## Tuning the volume per atom of GaBSbP (P3m1) by strain along [0001] under uniaxial stress

At which strain along [0001] under uniaxial stress does the volume per atom of GaBSbP (P3m1) come to 19.78 Å³, within 0.04 Å³? Calculations with MACE-MPA-0 in MACE 0.3.16 answer this. Runs are available only at the following settings: -4.5, -3, -1.5 and 0 %.

A first run at 0 % yields 19.92 Å³. Going to -3 % is the natural next step, because the value is too high and stretching a crystal usually gives it more volume. The run at -3 % gives 19.51 Å³. The last two runs, joined by a straight line, give an estimate of about -1.0 %. The next run therefore goes to -1.5 %, the nearest available setting, giving 19.71 Å³. No setting meets the tolerance. The target of 19.78 Å³ lies between the results for -1.5 % and 0 %, but neither is close enough. The closest is -1.5 %, with 19.71 Å³. A straight line between the two results reaches 19.78 Å³ at about -1.0 %.